**Band gap screening across crystals that contain zinc**

The task is to find which of 13 crystals that contain zinc has a band gap of 1.7 eV, within 0.2 eV. Single-candidate runs with HSEsol in VASP are used. All structures had been relaxed with PBEsol before these calculations.

Known mean atomic mass of the candidates:

| candidate | structure | mean atomic mass (u) |
|---|---|---|
| ZnS | R3m | 49 |
| Zn2Al3GaO8 | R-3m | 29 |
| Mg2ZnHgTe2S2 | Cm | 79 |
| MgZnO2 | R-3m | 30 |
| ZnTe | rock salt | 96 |
| Zn3CdSeS3 | P3m1 | 60 |
| ZnHgS2 | R3m | 83 |
| ZnAlInO4 | R3m | 39 |
| Zn2TeS | P-4m2 | 73 |
| MgZnCd2O4 | P3m1 | 47 |
| MgZnO2 | P-4m2 | 30 |
| Mn2ZnTe3 | P-3m1 | 93 |
| MgZnAl4O8 | F-43m | 23 |

Earlier results for crystals that contain zinc show that those with a higher mean atomic mass mostly have a smaller band gap. This guides the choice of candidates.

First, ZnTe is calculated, giving 0.0 eV. Since the result falls short of the target, the search turns to Zn2TeS, whose mean atomic mass is lower, at 73 u. Its result is 1.8 eV. With a deviation from 1.7 eV inside the tolerance, this crystal is the one sought.